The task is to find the share of Ti replaced by Sn at which the lattice parameter c of HfTi3O8 (Immm) reaches 6.681 Å, within 0.008 Å. We answer this with PBEsol calculations in GPAW 26.7.0. Only the settings 0, 33.3, 66.7 and 100 % can be used for runs.

We start at 66.7 % and obtain 6.713 Å. The value is too high. With only one run we cannot tell the direction, so we try 0 % next and get 6.615 Å.

The linear estimate from the last two runs is about 45 %, so the next run is at 33.3 %, the nearest available setting. It gives 6.685 Å. With that, the target is reached within the tolerance and the workflow stops.

Here is the full list of runs, kept in the same order as they were made.

| share replaced (%) | c (Å) |
|---|---|
| 66.7 | 6.713 |
| 0 | 6.615 |
| 33.3 | 6.685 |